Using tblite 0.8.0 with GFN1-xTB, a series of runs is made to locate the biaxial strain in the (100) plane at which the effective hole mass of WMoSe3S (Cm) matches 1.432 mₑ to within 0.004 mₑ. Each structure had already been relaxed with PBE+D3(BJ), and these calculations were performed on the resulting geometries. Runs may be carried out at -2.4, -1.6, -0.8 and 0 %, and at no other settings.

A first calculation at −1.6 % returns 1.462 mₑ. This is above the target, and a single run does not show which way to move, so a second run is made at −0.8 %. It gives 1.433 mₑ. This falls within tolerance, so the search is complete after two runs.